Using PET-OMAD-S in UPET 0.3.1, we vary the strain along [100] under uniaxial stress for AlInAsP (Pmm2) until its transverse strain comes to −0.3 %, within 0.1 %. Runs are possible only at the following settings: -2, -1, +1 and +2 %.

We start at −2 % and obtain 0.6 %. Our value is too high. It is known that a crystal that is stretched in one direction usually shrinks across it. Following that, we try −1 % and obtain 0.3 %. A straight line through the two latest results hits the target at about +1.0 %. The closest setting is +1 %, with a result of −0.3 %. That is within the tolerance, which ends the search after three runs.